Calculations with SevenNet-0, performed in SevenNet 0.13.0, are used to find the biaxial strain in the (001) plane at which Al2CdTe2Se2 (C2) has a mean nearest-neighbour distance of 2.519 Å, allowing a deviation of 0.002 Å. Calculations are available only at the settings -3, -1.5, 0, +1.5 and +3 %.

At +1.5 %, the first calculation yields 2.541 Å.

It is established that stretching a crystal usually moves its atoms apart. Since the value so far is too high, the search moved to -1.5 %, where the calculation gave 2.519 Å.

This is close enough to the target of 2.519 Å, and the search stops.